Search over pressure for Na3LiZn2S4 (Imm2), target band gap 1.71 eV within 0.02 eV, using LDA in SIESTA 5.4.2. Only 0, 5, 10 and 20 GPa are available as settings.

Start at 20 GPa, giving 1.94 eV. Since the first run already sat at an end of the range and came out too high, the search can only move the other way. 10 GPa gives 1.81 eV. A straight line through the last two runs reaches the target near 2.3 GPa. The nearest available setting is 0 GPa, which gives 1.58 eV. The last two points, joined by a straight line, give about 5.7 GPa. Closest available is 5 GPa, giving 1.72 eV. The target of 1.71 eV is met within tolerance, so the search stops here.

Each run made so far appears below, in the order it was made.

| pressure (GPa) | band gap (eV) |
|---|---|
| 20 | 1.94 |
| 10 | 1.81 |
| 0 | 1.58 |
| 5 | 1.72 |